Calculations with PBE+D3(BJ) in the unnamed code are used to determine the pressure at which MoSe2 (2H-MoS2 type) has a density of 7.5 g/cm³, within 0.1 g/cm³. Runs can be carried out at -2, -1, 0, 3, 7, 15, 30, 50, 75 and 100 GPa, and at no other settings.

Starting at 0 GPa, the calculation returns 7.1 g/cm³.

It is known that pressure raises the density. With the current value too low, the search therefore continues at 30 GPa, where the result is 9.1 g/cm³.

A linear estimate based on the last two results gives about 6.0 GPa. At 7 GPa, the nearest available setting, the value is 7.8 g/cm³.

A straight line through the last two runs reaches the target at about 1.7 GPa. The nearest available setting is 3 GPa, which gives 7.5 g/cm³.

With this value inside the tolerance, no further runs are needed.